## Finding the biaxial strain in the (0001) plane that gives W2Mo2TeSe7 (P3m1) a target volume per atom

I look for the biaxial strain in the (0001) plane that gives W2Mo2TeSe7 (P3m1) a volume per atom of 21.49 Å³, within 0.04 Å³. Method: SevenNet-0+D3(BJ), run in SevenNet 0.13.0. My choice is limited to 0, +1, +2 and +3 %.

I start at 0 %. It gives 20.71 Å³.

Current result: too low. Because stretching a crystal usually gives it more volume, the next setting is +1 %. It gives 20.97 Å³.

A linear estimate gives about +3.0 %. I take +3 %, the nearest setting, and get 21.50 Å³.

This result is within the tolerance, so no further runs are needed.